### Crystals that contain sulfur: locating a target shear modulus

Exercise: which of 10 crystals that contain sulfur has a shear modulus of 49.9 GPa, within 1.0 GPa? The shear modulus is calculated one candidate at a time with vdW-DF-C09 in SIESTA 5.4.2.

Values of formation energy for the candidates, known from earlier calculations, are given in the table.

\begin{tabular}{lrr}
\hline
candidate & structure & formation energy (eV/atom) \\
\hline
In2SeS & P-6m2 & -0.586 \\
CaSn3Se2S2 & P4/mmm & -1.021 \\
Ag2PbS2 & P-3m1 & -0.370 \\
CdPbSeS & R3m & -0.608 \\
CdAg2S2 & P-3m1 & -0.363 \\
NbSn3S8 & P-3m1 & -0.737 \\
Ca2SO & P4/mmm & -2.636 \\
Li2ZnSnS4 & I-42m & -1.024 \\
WMo3S8 & Pmm2 & -1.248 \\
W2S5O & I4/mmm & -0.485 \\
\hline
\end{tabular}

Among crystals that contain sulfur, a higher formation energy mostly goes with a lower shear modulus, according to earlier results. The search uses this rule.

The first candidate is CdPbSeS. Its shear modulus comes out as 24.4 GPa. This is too low, so a crystal with a lower formation energy is tried next: WMo3S8, whose formation energy is −1.248 eV/atom. It gives 49.6 GPa. This crystal is the one sought, and the search ends.